### Search among crystals of space group P-6m2 that contain ruthenium for a given volume per atom

Question: which of the 12 crystals of space group P-6m2 that contain ruthenium has a volume per atom of 13.6 Å³, within 0.2 Å³? The volume per atom is calculated with PBE in VASP, one candidate at a time.

The table gives the known mean atomic mass of each candidate.

```
candidate   mean atomic mass (u)
Ru6WMo                       111
NiPdRu2Si2                    71
NiPtRu2                      114
RuRe                         144
Al5Co3Ru2                     51
RuBC                          41
V4Cu9Ru3                      67
IrRu                         147
CoRhRu2                       91
IrRu3                        124
CrRu3N4                       51
CoNiRu2                       80
```

The choice is guided by earlier results for crystals of space group P-6m2 that contain ruthenium, in which those with a higher mean atomic mass mostly also have a larger volume per atom.

Starting with IrRu, the volume per atom comes out as 14.2 Å³.

Since the last result is too high, the next candidate has a lower mean atomic mass: RuRe, at 144 u, giving 14.4 Å³.

Against the rule of thumb, RuRe moved the result away from the target. Mean atomic mass alone does not decide, and the search goes on. Since the last result is too high, the next candidate has a lower mean atomic mass: NiPtRu2, at 114 u, giving 13.7 Å³.

This meets the target of 13.6 Å³, so the search ends with this crystal.